Among 16 crystals of space group R-3, a crystal with a volume per atom of 10.0 Å³ ± 0.3 Å³ is sought. Candidates are calculated one after another using MACE 0.3.16 at the MACE-MPA-0 level. The candidates and their previously known mean atomic masses are as follows.

| candidate | mean atomic mass (u) |
|---|---|
| ZnSnO3 | 46.42 |
| Zr2Te3 | 113.05 |
| MgHfO3 | 50.16 |
| ScInB2O6 | 27.74 |
| La2TiPbO6 | 62.89 |
| CaSnO3 | 41.36 |
| La2TeO6 | 55.71 |
| LiIrF6 | 39.14 |
| La2MgMoO6 | 49.41 |
| VMnB2O6 | 22.35 |
| Mg3SeO6 | 24.79 |
| MnSnO3 | 44.33 |
| La2MgHfO6 | 57.66 |
| Ba2TaSbO6 | 67.34 |
| AlIn3O6 | 46.74 |
| Li2NbOsS6 | 48.94 |

For crystals of space group R-3, earlier results indicate that the volume per atom is mostly larger where the mean atomic mass is higher. The candidates are chosen on this basis. The search begins with La2TiPbO6, giving 15.3 Å³. Since the value was above the target, LiIrF6 was tried next, with a lower mean atomic mass of 39.14 u. The result was 14.4 Å³. To bring the value down, the search moved to a lower mean atomic mass: VMnB2O6, with 22.35 u, gave 9.8 Å³. With this result inside the tolerance, the search among the crystals was concluded after three runs.